Search over biaxial strain in the (0001) plane for a target band gap of Mo2Se3S (P3m1)

This section records a search for the biaxial strain in the (0001) plane at which the band gap of Mo2Se3S (P3m1) equals 0.78 eV to within 0.01 eV. All runs used MS2 in GPAW. Before the calculations, the crystal structures had been relaxed with PBE+D3(BJ). I can only run the calculation at the following settings: -1.5, -0.75, 0, +0.75 and +1.5 %.

A first calculation at 0 % gives 0.76 eV.

The value is too low. With a single run the direction is not yet clear, so I tried +0.75 % next, which gives 0.72 eV.

The last step went the wrong way, so I ran -1.5 %, on the other side. It gives 0.80 eV.

A straight line through the two latest runs points to about -0.94 %. The nearest available setting is -0.75 %, where I obtained 0.78 eV.

This is within the tolerance, so I ended the search here.

The following table repeats each run described above, in the sequence in which it was made.

| strain (%) | band gap (eV) |
|---|---|
| 0 | 0.76 |
| 0.75 | 0.72 |
| -1.5 | 0.80 |
| -0.75 | 0.78 |